## Screening films with (110) faces that contain tin for a wanted surface energy

Out of 8 films with (110) faces that contain tin, we want the one with a surface energy of 1.45 J/m² within 0.05 J/m². The surface energy comes from MACE-MPA-0+D3(BJ) calculations in MACE 0.3.16, done candidate by candidate.

For each candidate, the mean nearest-neighbour distance is known from earlier calculations and is given in the following table.

| candidate | crystal structure | film | mean nearest-neighbour distance (Å) |
|---|---|---|---|
| HfSnO4(110) | I4_1/amd | 9.6 Å | 1.998 |
| TiNiSn(110) | half-Heusler | 6.2 Å | 2.507 |
| GeSnO4(110) | I4_1md | 9.4 Å | 1.905 |
| SnO2(110) | rutile | 13.5 Å | 2.042 |
| ScAuSn(110) | half-Heusler | 9.2 Å | 2.767 |
| ZrSnS4(110) | Imma | 5.1 Å | 2.448 |
| SnSiO4(110) | C222_1 | 15.4 Å | 1.697 |
| ZrPdSn(110) | half-Heusler | 8.9 Å | 2.710 |

Earlier results for films with (110) faces that contain tin show that those with a larger mean nearest-neighbour distance mostly have a higher surface energy. We use this to guide the choice among the candidates. Our first calculation is for HfSnO4(110): 1.07 J/m². Since we fell short, we look for a larger mean nearest-neighbour distance. ZrSnS4(110), at 2.448 Å, gives 0.59 J/m². The result for ZrSnS4(110) moved away from the target, against the rule of thumb, so the mean nearest-neighbour distance is not all that counts. We carry on with the search. Since we fell short, we look for a larger mean nearest-neighbour distance. ScAuSn(110), at 2.767 Å, gives 1.47 J/m². The result lies within the tolerance, so this crystal is the one we wanted.